We search 9 crystals of space group P312 for a crystal with a band gap of 2.220 eV, accepting deviations up to 0.200 eV. Each candidate is calculated separately with PBEsol in CP2K 2026.2. For each candidate, the mean nearest-neighbour distance is already known from previous calculations, as the table shows.

```
candidate  mean nearest-neighbour distance (Å)
ScInCu2O4                                 1.92
SiGeO4                                    1.66
TiGeO4                                    1.77
TiMoN2                                    2.13
HfGeO4                                    1.79
GeSnO4                                    1.81
HfMoN2                                    2.21
KPtS6I                                    2.47
Ta6CN2                                    2.15
```

In earlier results for crystals of space group P312, those with a larger mean nearest-neighbour distance have mostly shown a smaller band gap, and the selection of candidates relies on this.

We begin with HfMoN2, and the calculation gives 0.000 eV. To raise the value toward the target, a crystal with a smaller mean nearest-neighbour distance is chosen next: ScInCu2O4, at 1.92 Å, which gives 1.057 eV. The result is below the target, so we continue with TiGeO4, a candidate with a smaller mean nearest-neighbour distance (1.77 Å), and obtain 3.805 eV. The straight line through the last two results hits the target near 1.86 Å in mean nearest-neighbour distance. Of the crystals left, GeSnO4 is nearest, with 1.81 Å. It comes out at 2.149 eV. This crystal thus meets the target within the tolerance, which concludes the search after four runs.